At which pressure does the change in volume per atom of K2ZrMoO6 (P4/mmm) reach −3.78 %, within 0.20 %? Calculations with PBEsol in SIESTA are used to answer this question. Calculations are available only at the following settings: 2, 4, 6 and 8 GPa.

The first run, at 6 GPa, gives −3.38 %. Too high, then, though one run cannot tell which way to adjust. A second run at 8 GPa produces −4.36 %. This search finds no suitable setting. The results for the neighbouring settings 6 GPa and 8 GPa enclose −3.78 %, though neither comes within the tolerance. The nearer result belongs to 6 GPa, at −3.38 %, and a linear interpolation between the pair meets the target at about 6.8 GPa.